At which share of In replaced by Al does the estimated Vickers hardness of In6As5P (Pm) reach 5.31 GPa, to within 0.10 GPa? Calculations with PET-MAD-S 1.6 in UPET answer this. No setting other than 16.7, 66.7, 83.3 and 100 % can be run.

The search begins at 16.7 %, which gives 4.16 GPa.

Since the first run sat at the edge of the available settings and its value was too low, the remaining settings all lie on one side. Of these, 66.7 % is tried next and gives 5.26 GPa.

That meets the target of 5.31 GPa within the tolerance, so no further runs are needed.